## Pressure as a control on the lattice parameter c of Ba2LaRuO6 (R-3)

This section traces a search for the pressure at which the lattice parameter c of Ba2LaRuO6 (R-3) equals 14.724 Å, within 0.010 Å, based on PET-OMat-S+D3(BJ) calculations performed in UPET. Calculations are available only at the following settings: 0, 1.5, 3 and 4.5 GPa.

We begin at 3 GPa, where the calculation yields 14.586 Å. The current value is too low, and the physics offers a clear guide here: pressure usually shortens the lattice parameters. Following this, the search turns to 0 GPa, where the value is 14.719 Å. With the result now inside the tolerance, the search ends. It required two runs in all.